**Screening crystals that contain silicon by band gap**

Goal: a band gap of 2.6 eV, to within 0.2 eV. The candidates are 10 crystals that contain silicon. PBE+D3(BJ) calculations in GPAW are run for one at a time. The geometry was not relaxed here. That step used PBEsol beforehand.

Known beforehand is the mean atomic mass of each candidate:

| candidate | structure | mean atomic mass (u) |
|---|---|---|
| Si2GeSnC2 | P3m1 | 45.3 |
| Si6GeSnO16 | C2/m | 25.7 |
| NaSi | C2/c | 25.5 |
| Si2GeN4 | P2_1/m | 26.4 |
| Si3Ge3N8 | P-6 | 29.6 |
| Si2GeC | P-4m2 | 35.2 |
| ZnSiBi2 | I-42d | 127.9 |
| Si2GeN4 | Pm | 26.4 |
| Si5GeN8 | Pm | 23.2 |
| SiO2 | P1 | 20.0 |

For crystals that contain silicon, earlier results help. When the mean atomic mass is higher, the band gap is mostly smaller. The choice follows this trend.

1. Candidate one is Si2GeC. Its calculated band gap is 0.0 eV.
2. That is too low. So a crystal with a lower mean atomic mass comes next: Si5GeN8, whose mean atomic mass is 23.2 u. It gives 4.1 eV.
3. The value is above the target. Next is Si3Ge3N8, with a higher mean atomic mass of 29.6 u. It gives 3.3 eV.

The search ends here without a match. From the results so far and the rule behind the search, the wanted crystal should have a mean atomic mass between 29.6 u and 35.2 u. None of the untried candidates falls in that range. The closest result came from Si3Ge3N8, at 3.3 eV.